Finding the strain along [010] under uniaxial stress at which FeNi3B2 (Fmm2) reaches the wanted maximum atomic spin moment

You want to know what strain along [010] under uniaxial stress brings the maximum atomic spin moment of FeNi3B2 (Fmm2) to 1.420 μB, give or take 0.010 μB. I find out with LDA in GPAW. The geometries are those relaxed with PBEsol, a separate step with another method. The available runs cover 0, +1, +2 and +3 %, with nothing in between.

The first result, at 0 %, is 1.334 μB. A value below the target came from the very first run, which used an extreme setting. Only the settings on the opposite side are left, and +1 % is tried next, giving 1.418 μB. This meets the target 1.420 μB within the tolerance, so no further runs are needed.